The pressure is varied until the density of states near the Fermi level of HfV (WC type) comes to 1.62 states/eV per atom, within 0.02 states/eV per atom. The runs use LDA (VWN) in FLEUR. Relaxation of the structures was done earlier, using PBEsol. The available settings are 0, 5, 10 and 20 GPa, and no others can be run.

Starting at 0 GPa, the calculation gives 1.54 states/eV per atom.

The first run used a setting at one end of the range, and its result was too low. Only settings on one side of it remain. The next run uses 10 GPa and gives 1.65 states/eV per atom.

By a linear estimate from the last two runs, the target lies at about 7.3 GPa. The next run uses the nearest setting, 5 GPa, and gives 1.57 states/eV per atom.

The target of 1.62 states/eV per atom falls between two neighbouring settings, 5 GPa and 10 GPa. Neither result is close enough. The closer of the two is 10 GPa, which gives 1.65 states/eV per atom. Drawing a straight line between the results, the target corresponds to about 8.1 GPa.